Searching among crystals that contain barium for a given formation energy

In this exercise we look among 9 crystals that contain barium for one with a formation energy of -1.6367 eV/atom, within 0.1000 eV/atom. The formation energy is calculated for one candidate at a time with WC in SIESTA 5.4.2.

The table below lists the mean nearest-neighbour distance of every candidate, taken from earlier calculations.

```
candidate	mean nearest-neighbour distance (Å)
BaTiO3 (R3m)	2.070
BaPbBr6 (R-3m)	2.864
BaCa (CsCl type)	3.940
Ba2MnCoO5 (P4/mmm)	2.093
Ba2CaB2O6 (R-3m)	1.732
BaHf2PbO6 (P4/mmm)	2.233
Ba4Se3S5 (P1)	2.582
BaHg2As2 (I4/mmm)	2.945
Ba2LiRuO6 (Fm-3m)	2.107
```

The choice of candidates is guided by earlier results for crystals that contain barium, in which a larger mean nearest-neighbour distance mostly comes with a higher formation energy.

As a first candidate we take BaCa, which gives 0.0165 eV/atom.

The result lies above the target. Following the rule of thumb, we pick a crystal whose mean nearest-neighbour distance is smaller, namely BaPbBr6 (2.864 Å), and obtain -1.3046 eV/atom.

A straight line through the last two results puts the target at a mean nearest-neighbour distance of about 2.594 Å. Nearest remaining: Ba4Se3S5 (2.582 Å), which gives -1.5752 eV/atom.

This is the crystal we wanted, found after three runs.